Among 11 crystals that contain arsenic, one with a Young's modulus of 42 GPa (tolerance 4 GPa) is sought. Each candidate is calculated in turn with PBE in VASP.

Earlier calculations give the volume per atom of each candidate:

| candidate | structure | volume per atom (Å³) |
|---|---|---|
| ZnGeAs2 | P-4m2 | 23.52 |
| Na4VSbAs4 | I222 | 27.68 |
| CaMgAsI | Pmm2 | 37.31 |
| Ga3AsP2 | P3m1 | 21.77 |
| Ca6AsPCl6 | P4/mmm | 27.13 |
| LiBeAs | P6_3/mmc | 15.68 |
| Al5As4P | Imm2 | 22.97 |
| AlGeAsSe | P4/mmm | 20.35 |
| Li2TaAsO6 | P4/m | 10.51 |
| Al3Ga3Sb3As2P | P31m | 26.12 |
| Na2PdAs2 | Cmcm | 23.37 |

In earlier results for crystals that contain arsenic, volumes per atom and Young's moduli mostly move in opposite directions, a larger volume per atom going with a lower Young's modulus. This guides the choice.

First: Na2PdAs2, giving 20 GPa.

Below the target, so a smaller volume per atom is needed: Ga3AsP2, at 21.77 Å³, gives 116 GPa.

Above the target, so a larger volume per atom is needed: Al5As4P, at 22.97 Å³, gives 103 GPa.

After three runs, the search ends without a match for 42 GPa. By the results and the guiding rule, the volume per atom should fall between 22.97 Å³ and 23.37 Å³. No untried candidate has a volume per atom there. The nearest result was that of Na2PdAs2, at 20 GPa.